Selecting among crystals of three elements by their mean nearest-neighbour distance

The aim is to find, among 13 crystals of three elements, a crystal whose mean nearest-neighbour distance is 1.82 Å to within 0.05 Å. Candidates were calculated one after another using SevenNet-l3i5 in SevenNet.

The following table gives the previously known mean atomic mass for every candidate.

```
candidate         mean atomic mass (u)
In7As3P4 (R3m)                      82
Mg3ZnSe4 (Pm-3m)                    57
HgCdTe2 (P-4m2)                    142
AlAsO4 (P3_121)                     28
Cd2Sb2O7 (Fd-3m)                    53
YAlCu (P-62m)                       60
SrScIr4 (F-43m)                    150
AlCuO2 (R3m)                        31
CaCuO2 (P4/mmm)                     34
ZnSiO3 (R3c)                        28
SrCa4S5 (R-3m)                      41
SnSiO4 (P6_3mc)                     35
Mg3SeO2 (P-3m1)                     31
```

The selection is guided by earlier results for crystals of three elements: in these, a higher mean atomic mass mostly goes with a larger mean nearest-neighbour distance. The first candidate is CaCuO2, whose mean nearest-neighbour distance comes out as 2.08 Å. To lower the result, a candidate with a lower mean atomic mass is needed. ZnSiO3, at 28 u, gives 1.84 Å. Since the value is within the tolerance, this crystal is identified as the one sought, and no further candidates need to be examined.